Runs with PBE in CP2K 2026.2 are used to find the strain along [001] under uniaxial stress that brings the volume per atom of RuGe (CsCl type) to 14.010 Å³, within 0.020 Å³. The choice is limited to -2.4, -1.2, 0, +1.2 and +2.4 %, since runs are possible only there.

Starting at 0 %, the value is 14.190 Å³. -2.4 % comes next and gives 14.007 Å³. It was chosen because the value so far is too high and stretching a crystal usually gives it more volume. This is within the tolerance, so the search ends after two runs.